### A worked search: electron affinity across sheets that contain selenium

Our question: which of 9 sheets that contain selenium has an electron affinity of 3.93 eV, within 0.06 eV? We calculate the electron affinity for one candidate at a time, with vdW-DF-cx in VASP 6.6.1. Keep in mind where the structures come from. They were relaxed earlier with PBE+D3(BJ). From earlier calculations, we have the following values of band gap.

```
candidate	form	band gap (eV)
In2SeS	4 layers	0.81
GeAsSe	3 layers	1.54
GeSn2Se6	single layer	0.34
Al2TeSe	2 layers	1.42
ZrHf2Se6	2 layers	0.32
SnSe2	2 layers	0.60
PtSe2	2 layers	0.19
WMoSe4	single layer	1.52
Mo2Se3S	2 layers	1.15
```

Here a rule from sheets that contain selenium helps. As the band gap goes up, the electron affinity mostly goes down in these crystals. We choose accordingly. We begin with ZrHf2Se6. Its calculated electron affinity is 5.24 eV. Too high, so the next pick has a larger band gap. That is Al2TeSe, at 1.42 eV, and it comes out at 4.01 eV. Draw a straight line through the last two results. It puts the target at a band gap of about 1.49 eV. Of the candidates left, WMoSe4 comes nearest, at 1.52 eV. It gives 3.80 eV. After three runs, the search stops here. The results so far and the search rule point to a band gap between 1.42 eV and 1.52 eV. None of the untried candidates has a value in that range. The closest result was that of Al2TeSe, at 4.01 eV.